## Searching crystals that contain molybdenum for a given volume per atom

There are 11 candidates, all crystals that contain molybdenum. The goal is a volume per atom of 16.6 Å³, with a tolerance of 0.2 Å³. Calculations use PBEsol in VASP, one crystal at a time.

For every candidate, the mean atomic mass is already known:

| candidate | mean atomic mass (u) |
|---|---|
| Ta3Mo (P4/mmm) | 159.70 |
| Pt5Mo (P-62m) | 178.56 |
| YTaW2Mo2 (Imm2) | 138.24 |
| HfTi2MoO8 (Imm2) | 41.51 |
| Co2Mo (cubic Laves) | 71.27 |
| TiMoN2 (P-6) | 42.96 |
| MoPbO5 (Amm2) | 54.73 |
| InMo3 (P4/mmm) | 100.67 |
| TaWMoP3 (P3m1) | 92.28 |
| MgMo (CsCl type) | 60.13 |
| HfMoCN (I-4m2) | 75.11 |

Earlier results for crystals that contain molybdenum show a trend. Those with a higher mean atomic mass mostly have a larger volume per atom. This guides the choice. The opening candidate, HfTi2MoO8, yields 11.1 Å³. The result falls short of the target. So the search moves to a higher mean atomic mass, picking Ta3Mo (159.70 u). The result is 17.0 Å³. Fitting a straight line to the last two points gives a mean atomic mass of about 151.69 u. YTaW2Mo2, at 138.24 u, is the nearest match left. It yields 18.0 Å³. The result for YTaW2Mo2 moved away from the target. This goes against the rule of thumb. The mean atomic mass alone does not decide the outcome. Since the value exceeded the target, the next candidate had a lower mean atomic mass. This was TaWMoP3 (92.28 u), which gave 14.6 Å³. Too low. InMo3, with a higher mean atomic mass of 100.67 u, comes next. It yields 16.7 Å³. This is the crystal sought. The search ends.